At which pressure does the static permittivity of GeO2 (rutile) hit 11.81, within 0.09? We find out by running r2SCAN+D3(BJ)-ATM calculations in the unnamed plane-wave code. The settings available for runs are 0, 5, 10 and 15 GPa, and only those.

We start at 5 GPa and get 12.05.

Since the result is too high and a single run gives no direction, we add a run at 10 GPa, which gives 11.59.

Neither 5 GPa nor 10 GPa gets within the tolerance, although the target of 11.81 lies between their results. The closer of the two is 10 GPa (11.59). Drawing a straight line between them, the target would be reached at roughly 7.6 GPa.